### Finding a crystal with the wanted maximum zone-centre phonon frequency without LO shift among crystals of space group F222

Out of 11 crystals of space group F222, I wanted one whose maximum zone-centre phonon frequency without LO shift came to 361.2 cm⁻¹ within 10.0 cm⁻¹. I ran SevenNet-l3i5 calculations in SevenNet, one candidate after another.

For every candidate the mean atomic mass was already available, as listed below.

| candidate | mean atomic mass (u) |
|---|---|
| ScTaGe4 | 86.07 |
| Cd2AuPtPb2 | 171.88 |
| TiWSi2Ge2 | 72.19 |
| TiVGe4 | 64.89 |
| NbAl4Mo | 49.46 |
| Al4WMo | 64.62 |
| VAlAg4O6 | 50.45 |
| TiPdSi | 60.79 |
| Na4VAlO6 | 22.16 |
| VAlCu4O6 | 35.68 |
| TiTaSi2Ge2 | 71.71 |

I relied on a trend seen in earlier results for crystals of space group F222: a higher mean atomic mass mostly came with a lower maximum zone-centre phonon frequency without LO shift.

I started with TiTaSi2Ge2, which gave 390.2 cm⁻¹.

Since the value was too high, I went for ScTaGe4, with a higher mean atomic mass of 86.07 u. It came out at 298.0 cm⁻¹.

A straight line through the last two results put the target at a mean atomic mass of about 76.23 u. Of the crystals left, TiWSi2Ge2 came nearest (72.19 u), and it gave 369.6 cm⁻¹.

The result was within the tolerance, so the search among the crystals ended here after three runs.